# Finding the thickness of a film with (001) faces at which ScN (rock salt) reaches a wanted electron affinity

We look for the thickness of a film with (001) faces at which ScN (rock salt) has an electron affinity of 3.45 eV (to within 0.03 eV), using PBE in Quantum ESPRESSO. Runs can be performed at 4.5, 6.8, 9 and 11.3 Å, but not at any intermediate setting.

We start at 4.5 Å, which gives 2.85 eV.

The first run used an end setting of the range and gave a value that is too low, so only settings on one side remain. We therefore continue with 6.8 Å, which gives 3.32 eV.

Going further in the same direction, to 9 Å, yields 3.43 eV.

The result falls within the tolerance, and no further runs are needed.